This entry determines, by r2SCAN calculations in VASP, the pressure at which Al2BN3 (P6_3mc) attains a minimum direct gap of 5.604 eV within 0.020 eV. Only the settings 0, 4, 8 and 12 GPa are open to calculation.

A first calculation at 0 GPa yields 5.138 eV.

I began at an extreme setting, and the value came out too low. That leaves the settings on a single side, and of these I take 4 GPa next. The result is 5.302 eV.

From the last two runs, a straight line points to about 11.4 GPa. At 12 GPa, the nearest available setting, the result is 5.603 eV.

This meets the target of 5.604 eV within the tolerance, so no further run is needed.